Matching a wanted band gap within crystals of space group C222

Which of these 15 crystals of space group C222 has a band gap of 3.443 eV, within 0.200 eV? The band gap is calculated for one candidate at a time with LDA in GPAW. All structures had been relaxed with PBE before these calculations. For guidance, here is the known mean atomic mass of each candidate.

\begin{tabular}{lr}
\hline
candidate & mean atomic mass (u) \\
\hline
AuHgSn8 & 134.72 \\
GeC2O6 & 21.41 \\
CuPdSn8 & 111.96 \\
ZrTi3O8 & 30.23 \\
Si2CO6 & 18.24 \\
AgPdSn8 & 116.40 \\
HfSi2O6 & 36.74 \\
Fe2SeS & 55.68 \\
ZrHf2TiO8 & 52.01 \\
Hf2GeO6 & 58.40 \\
Al4Ga2SbAs4P & 58.32 \\
Sn2CO6 & 38.38 \\
Ga2In4As4PN & 78.62 \\
W2MoSi6 & 70.24 \\
Ta2NbSi6 & 69.26 \\
\hline
\end{tabular}

Earlier results for crystals of space group C222 show that those with a higher mean atomic mass mostly have a smaller band gap. We use this to choose the next candidate. For Ga2In4As4PN, the first candidate, the calculation gives 0.000 eV. That is below the target. A crystal with a lower mean atomic mass should help, so GeC2O6 (21.41 u) is next, giving 3.970 eV. The linear estimate is a mean atomic mass of about 29.00 u. ZrTi3O8, whose mean atomic mass is 30.23 u, comes nearest and gives 2.171 eV. The search stops here without a match. Going by the results so far and the rule behind the search, the crystal we want should have a mean atomic mass between 21.41 u and 30.23 u, but none of the untried candidates falls in that range. The closest result was for GeC2O6, at 3.970 eV.